**Screening crystals of space group Cm for a target density**

We search 11 crystals of space group Cm for a density of 5.4 g/cm³, allowing a deviation of 0.1 g/cm³. The calculations, one candidate at a time, use PET-OMat-S+D3(BJ) in UPET. To guide the choice, the table below lists the mean atomic mass of each candidate, which is already known.

| candidate | mean atomic mass (u) |
|---|---|
| Zn2CdHgS4 | 71.5 |
| BiSb3Te3Se3 | 119.4 |
| Mg2Zn2SiGeO8 | 29.1 |
| Sb2Te2Se | 115.5 |
| AlGa4AsP4 | 50.5 |
| Zn2SO | 44.7 |
| GaIn4Sb3As2 | 104.4 |
| MgPbBr2Cl2 | 77.0 |
| GaIn7S8 | 70.6 |
| AlIn4Sb3As2 | 100.1 |
| Ga2AsP | 61.3 |

Among crystals of space group Cm, earlier results show that the density is mostly higher when the mean atomic mass is higher, which gives us a sensible order in which to test the candidates.

As a first candidate we take Ga2AsP, which gives 4.7 g/cm³.

Because the value is below the target, we look for a higher mean atomic mass and take MgPbBr2Cl2 (77.0 u). Its result is 4.5 g/cm³.

The rule of thumb fails for MgPbBr2Cl2, whose result lies further from the target than before. The mean atomic mass alone does not settle the matter, and we carry on. Because the value is below the target, we look for a higher mean atomic mass and take GaIn4Sb3As2 (104.4 u). Its result is 5.6 g/cm³.

A straight line through the last two results puts the target at a mean atomic mass of about 99.4 u. Nearest remaining: AlIn4Sb3As2 (100.1 u), which gives 5.4 g/cm³.

This is the crystal we wanted, found after four runs.